# Finding a crystal with a chosen minimum direct gap among crystals that contain aluminium

The question here is which of 12 crystals that contain aluminium has a minimum direct gap of 1.47 eV, within 0.10 eV. The minimum direct gap is calculated one candidate at a time with PBE in VASP 6.6.1. Earlier calculations provide the volume per atom for every candidate, as summarised below.

```
candidate   structure  volume per atom (Å³)
AlF3             Cmcm                 12.94
Al7GaAs4P4       Pmm2                 22.17
Al6GaBP8        P-42m                 19.56
TaAlO4           P2/c                 10.34
LaNb2AlO8          C2                 11.93
YAl4GaN6           Cm                 11.95
Al2In3As4P        R3m                 26.44
CaYAlO4          I4mm                 11.46
ZnAl2Se4          I-4                 24.85
AlGaIn2P4        Pmm2                 23.48
Al2GaInP4       P-4m2                 22.13
Sc2AlInN4          Cm                 11.18
```

Since earlier results for crystals that contain aluminium show that a larger volume per atom mostly goes with a smaller minimum direct gap, the volume per atom serves as a guide in this search.

For AlGaIn2P4, the first crystal calculated, the result is 1.15 eV. This is too low, so a crystal with a smaller volume per atom is next: Al7GaAs4P4, whose volume per atom is 22.17 Å³. It gives 1.28 eV. A straight line through the last two results places the target at a volume per atom of about 20.26 Å³. The closest remaining candidate is Al6GaBP8 (19.56 Å³), which gives 1.41 eV. This is the crystal that was looked for, so the search ends here.